At which biaxial strain in the (0001) plane does the mean nearest-neighbour distance of MgZnSn2O6 (R3) come to 2.0285 Å, within 0.0010 Å? The search answers this with PBEsol calculations in the unnamed plane-wave code. Calculations are available only at -1.5, -0.75, 0, +0.75 and +1.5 %.

The first run is at 0 %. It gives 2.0353 Å.

A result that is too high calls for a change of setting. The change is chosen because stretching a crystal usually moves its atoms apart. −1.5 % is taken next. It yields 2.0220 Å.

The last two runs define a straight line. It meets the target at about −0.77 %. The next run is at −0.75 %, the nearest available setting, and gives 2.0286 Å.

The result matches the target of 2.0285 Å within the tolerance. No further run is needed.